This report tracks a search among 11 crystals of space group Pmm2 that contain sulfur for a minimum optical phonon frequency of 74 cm⁻¹ within 2 cm⁻¹, using PET-OMat-S in UPET, one candidate per run. Earlier calculations give the following bulk modulus for the candidates:

```
candidate	bulk modulus (GPa)
LiScTeS	50
MgCdSeS	49
NiPdS2	97
MgCuSeS	60
CaCdSeS	41
MgMnSeS	51
Mg2Cd2Te2SeS	40
Mg2Cd2Te3S	37
Cd2Hg2Te2SeS	39
Cd3HgSe2S2	48
Mg2Zn2Te3S	41
```

Earlier results for crystals of space group Pmm2 that contain sulfur show that those with a higher bulk modulus mostly have a higher minimum optical phonon frequency. This guides the choice. We start with MgMnSeS. Its minimum optical phonon frequency comes out as 81 cm⁻¹. Too high. We move to a lower bulk modulus and take Cd3HgSe2S2 (48 GPa), which gives 28 cm⁻¹. The value falls short, so we choose a higher bulk modulus. LiScTeS, with 50 GPa, gives 75 cm⁻¹. That matches the target of 74 cm⁻¹, so this crystal is the one sought. The search ends after three runs.